Screening of crystals that contain lanthanum by formation energy

The aim was to find which of 12 crystals that contain lanthanum had a formation energy of −3.1955 eV/atom, within 0.1000 eV/atom. The formation energy was calculated with PBE in CP2K for one candidate at a time.

Values of the mean nearest-neighbour distance for each candidate were available from earlier calculations and are listed in the following table.

```json
[
  {"candidate": "La4Ga2N5", "structure": "C2/m", "mean nearest-neighbour distance (Å)": 2.12},
  {"candidate": "La2ScAlO6", "structure": "R-3", "mean nearest-neighbour distance (Å)": 2.05},
  {"candidate": "LaTiAl2O6", "structure": "P3m1", "mean nearest-neighbour distance (Å)": 2.05},
  {"candidate": "LaYNb2O8", "structure": "C2", "mean nearest-neighbour distance (Å)": 1.97},
  {"candidate": "LaScSn", "structure": "I4/mmm", "mean nearest-neighbour distance (Å)": 3.19},
  {"candidate": "LaYPt4Ge4", "structure": "P4mm", "mean nearest-neighbour distance (Å)": 2.67},
  {"candidate": "LaSiGe", "structure": "P2/c", "mean nearest-neighbour distance (Å)": 2.71},
  {"candidate": "NaLaSeO", "structure": "R3m", "mean nearest-neighbour distance (Å)": 2.64},
  {"candidate": "RbLaHf2S6", "structure": "P4/mmm", "mean nearest-neighbour distance (Å)": 2.66},
  {"candidate": "La2Ge", "structure": "P6_3/mmc", "mean nearest-neighbour distance (Å)": 3.24},
  {"candidate": "KLaZrHfO6", "structure": "I-4", "mean nearest-neighbour distance (Å)": 2.19},
  {"candidate": "Cs2LaTa2O8", "structure": "P4/mmm", "mean nearest-neighbour distance (Å)": 2.30}
]
```

In earlier results for crystals that contain lanthanum, crystals whose mean nearest-neighbour distance was larger mostly also had a higher formation energy. Candidates were chosen with this in mind.

The search began with Cs2LaTa2O8, which gave a formation energy of −2.5724 eV/atom.

Being too high, the result led to the choice of LaTiAl2O6, a crystal with a smaller mean nearest-neighbour distance of 2.05 Å, which yielded −2.5232 eV/atom.

Contrary to the rule of thumb, the calculation for LaTiAl2O6 led away from the target. The mean nearest-neighbour distance was therefore not a complete guide. To lower the result, a candidate with a smaller mean nearest-neighbour distance was selected, namely LaYNb2O8 (1.97 Å). It gave −3.1359 eV/atom.

This result identified the crystal that had been sought, after three runs.